# Target change in volume per atom: candidates from silver-doped crystals

Aim: find among 12 silver-doped crystals one whose change in volume per atom is 2.1 %, within 0.1 %. Candidates are run one by one with PBEsol in the unnamed plane-wave code. The table below gives the distance to the site's neighbours of every candidate, taken from earlier calculations.

| candidate | crystal structure | defect | mean distance to neighbours (Å) |
|---|---|---|---|
| HfTiO4 | F-43m | Ag-doped, cell of 24 atoms | 1.9801 |
| HgS | zinc blende | Ag-doped, cell of 54 atoms | 2.4743 |
| InCuSe2 | I-42d | Ag-doped, cell of 40 atoms | 2.5854 |
| ZnTe | wurtzite | Ag-doped, cell of 36 atoms | 2.7002 |
| HfNi2Si2 | I4/mmm | Ag-doped, cell of 25 atoms | 2.3912 |
| Ge | diamond | Ag-doped, cell of 32 atoms | 2.4765 |
| TiO2 | I4_1/amd | Ag-doped, cell of 30 atoms | 2.0383 |
| ZnO | zinc blende | Ag-doped, cell of 32 atoms | 2.2030 |
| NiB | Cmcm | Ag-doped, cell of 24 atoms | 2.2826 |
| Zn5Te4Se | R3m | Ag-doped, cell of 40 atoms | 2.6859 |
| Ba3Zn2Au2P4 | P-3m1 | Ag-doped, cell of 44 atoms | 2.6041 |
| CuAu5Sn6 | C2/m | Ag-doped, cell of 36 atoms | 2.8202 |

For silver-doped crystals, earlier data show a smaller change in volume per atom mostly accompanying a larger distance to the site's neighbours. That trend informs which candidate comes next. First up is Ag-doped Ge, which gives 0.6 %. That is too low, so a crystal with a smaller distance to the site's neighbours is next: Ag-doped ZnO, whose distance to the site's neighbours is 2.2030 Å. It gives 1.6 %. Linear estimate from the last two results: a distance to the site's neighbours of about 2.0662 Å. The closest remaining candidate is Ag-doped TiO2, at 2.0383 Å, which gives 2.1 %. This is the crystal we were looking for, so the search stops here.